This brief searches 9 crystals of space group Im-3m for a lattice parameter a of 6.152 Å within 0.020 Å. Candidates are calculated one by one with EAM in LAMMPS 22 Jul 2025. The candidates are listed below with their mean atomic mass, which is already known.

| candidate | mean atomic mass (u) |
|---|---|
| Ta3Mo5 | 128 |
| Al4CoNi3 | 43 |
| Al4NiPt3 | 94 |
| Fe5W3 | 104 |
| W3Mo5 | 129 |
| TaAg4W3 | 145 |
| TiW7 | 167 |
| TaAu7 | 195 |
| Au3W5 | 189 |

In crystals of space group Im-3m, as earlier results show, a larger lattice parameter a mostly accompanies a higher mean atomic mass. The search uses this as a guide.

First comes TaAg4W3. Its lattice parameter a is 6.452 Å. The last result is too high, so a crystal with a lower mean atomic mass comes next: Al4NiPt3, at 94 u. It gives 6.146 Å. This crystal is the one sought, and the search ends.